At which biaxial strain in the (010) plane does the minimum direct gap of Cu2SiS3 (Cmc2_1) come to 1.436 eV, within 0.010 eV? This is answered by r2SCAN-L calculations carried out in VASP 6.6.1. Only 0, +0.75, +1.5 and +2.25 % are supported as settings for new runs.

At 0 %, a value of 1.627 eV is obtained. With the end of the range already tried and found too high, the remaining settings all lay on one side. Of these, +1.5 % was chosen next. It gave 1.517 eV.

The linear estimate based on the last two runs is +2.60 %. Taking the nearest available setting, +2.25 %, yields 1.436 eV. This result lies within the tolerance of the target value, so no further runs were made.